The task is to find which of 10 crystals that contain silver has a formation energy of -0.2841 eV/atom, within 0.0500 eV/atom. We calculate the formation energy one candidate at a time with LDA in CP2K 2026.2.

Earlier calculations give the mean nearest-neighbour distance of each candidate, as listed below.

| candidate | structure | mean nearest-neighbour distance (Å) |
|---|---|---|
| InAgSb2 | P-6m2 | 2.8941 |
| InNi2Ag | Heusler | 2.6113 |
| NaIn3Ag2S6 | C2/m | 2.6063 |
| KAgO | I4/mmm | 2.2155 |
| CaAgAs | P-62m | 2.7669 |
| NiCu4AgSn2 | Pm | 2.5694 |
| GaAgSeS | R3m | 2.4840 |
| KAg2SbTe4 | I-42m | 2.8270 |
| Zn2AlAgS3O | Cm | 2.0744 |
| CdAgAsO4 | Cmcm | 1.8514 |

The choice draws on earlier results for crystals that contain silver: where the mean nearest-neighbour distance is larger, the formation energy is mostly higher as well.

First, KAgO yields -0.9129 eV/atom. To raise the value, we pick a crystal with a larger mean nearest-neighbour distance, InNi2Ag at 2.6113 Å. It gives -0.0164 eV/atom. From the last two results, a linear estimate gives a mean nearest-neighbour distance of about 2.4931 Å. The closest candidate left is GaAgSeS (2.4840 Å), which gives -0.1437 eV/atom. After three runs, the search stops with no hit. The rule that guides it points to a mean nearest-neighbour distance from 2.2155 Å to 2.4840 Å, and the remaining candidates all lie outside that window. GaAgSeS comes closest, with -0.1437 eV/atom.